This study addressed the pressure required for a mean nearest-neighbour distance of 2.635 Å in In2NiAg (P3m1), within 0.004 Å. The mean nearest-neighbour distance was calculated with PET-OMAD-S using UPET. Only the settings 0, 4, 8, 12 and 16 GPa were available for the calculations.

The starting point was 0 GPa, with a result of 2.680 Å.

The result was too high, so the next setting was taken on the side indicated by the relation that pressure usually brings the atoms closer together. 4 GPa was then calculated, giving 2.655 Å.

A straight line through the last two runs reached the target at about 7.2 GPa. The nearest available setting, 8 GPa, gave 2.634 Å.

The target was met at 8 GPa, with 2.634 Å, after three runs.